PBE calculations in GPAW locate the biaxial strain in the (001) plane that gives ZnSe (zinc blende) a volume per atom of 23.47 Å³, within 0.03 Å³. The setup permits calculations at -1.5, -0.75, 0, +0.75 and +1.5 % and at no other settings.

We start at −0.75 % and obtain 23.33 Å³. The current result is too low, and stretching a crystal usually gives it more volume. The search therefore tries +0.75 % next and obtains 23.63 Å³. From the last two runs, a linear estimate gives about −0.05 %. The closest setting is 0 %, and it gives 23.48 Å³. This is close enough to 23.47 Å³ to meet the tolerance, so no further runs follow.